## Worked example: a target effective hole mass among crystals of four elements

Find, among 11 crystals of four elements, one with an effective hole mass of 0.37 mₑ within 0.04 mₑ. Each candidate is calculated in turn with r2SCAN in the unnamed plane-wave code.

From earlier calculations, the candidates have the following values of minimum direct gap.

| candidate | structure | minimum direct gap (eV) |
|---|---|---|
| LiInSeS | I2_12_12_1 | 2.40 |
| KLaHf2O6 | Amm2 | 4.28 |
| Zr4PdPt3Ge4 | P-43m | 1.08 |
| Zr2TiPb3O9 | Amm2 | 3.22 |
| MgAl2SnO6 | R32 | 2.29 |
| Bi4PIO4 | C2/m | 0.75 |
| MgCdSn2P4 | I-4 | 1.32 |
| Al2CuAsTe2 | I-4m2 | 1.19 |
| GaIn3SbP3 | R3m | 0.41 |
| LuScAl2O6 | I-42m | 3.50 |
| Al5As2P2N | R3m | 0.42 |

Earlier results for crystals of four elements show that a larger minimum direct gap mostly goes with a larger effective hole mass. This guides the choice.

Candidate 1 is KLaHf2O6, which gives 1.41 mₑ. To bring the value down, we choose a smaller minimum direct gap. Bi4PIO4 has 0.75 eV and gives 0.73 mₑ. This is too high, so a crystal with a smaller minimum direct gap comes next: GaIn3SbP3, with a minimum direct gap of 0.41 eV. It gives 0.12 mₑ. By a straight line through the last two points, the target needs a minimum direct gap near 0.55 eV. Al5As2P2N, with 0.42 eV, is closest among the rest and yields 0.34 mₑ. This is the crystal sought, found after four runs.